# Selection of a crystal by minimum direct gap from crystals that contain tellurium

The target was a minimum direct gap of 0.33 eV, within 0.05 eV, among 8 crystals that contain tellurium. Each candidate was calculated separately with RPBE in VASP. Values of the formation energy, taken from earlier calculations, were available for all candidates and are listed below.

\begin{tabular}{lrr}
\hline
candidate & structure & formation energy (eV/atom) \\
\hline
Zn2TeSe & P3m1 & -0.5612 \\
Pb2TeSe & P3m1 & -0.4252 \\
Sc2TeO2 & I4/mmm & -2.5940 \\
Cd2TeSe & P3m1 & -0.5477 \\
GeTe & rock salt & -0.0512 \\
PbTe & rock salt & -0.4322 \\
Cu2Te & C2/c & 0.0521 \\
CaTe & rock salt & -1.6289 \\
\hline
\end{tabular}

For crystals that contain tellurium, earlier results showed that the minimum direct gap was mostly smaller where the formation energy was higher. The search made use of this.

Calculation began with Pb2TeSe, whose minimum direct gap came out at 1.38 eV.

The value lay above the target. Cu2Te, with a higher formation energy of 0.0521 eV/atom, was calculated next and gave 0.36 eV.

This was the crystal that had been looked for, and the search ended.